Calculations with r2SCAN in VASP are used to locate the biaxial strain in the (001) plane at which the maximum zone-centre phonon frequency without LO shift of AlIn2Sb3 (I-4m2) equals 304.0 cm⁻¹ to within 0.4 cm⁻¹. Runs are available only at -0.5, 0, +0.5 and +1 %.

A first calculation at 0 % yields 309.8 cm⁻¹. Above target. A second point at +0.5 % is needed to see the direction and gives 306.6 cm⁻¹. The last two results, joined by a straight line, point to about +0.91 %. We run the nearest available setting, +1 %, and obtain 304.0 cm⁻¹. This meets the target of 304.0 cm⁻¹ within the allowed deviation. No further runs are needed.

The complete set of runs, in the order they were made, appears in the table below.

```json
[
  {"strain (%)": 0, "max. phonon at Γ, no LO shift (cm⁻¹)": 309.8},
  {"strain (%)": 0.5, "max. phonon at Γ, no LO shift (cm⁻¹)": 306.6},
  {"strain (%)": 1, "max. phonon at Γ, no LO shift (cm⁻¹)": 304.0}
]
```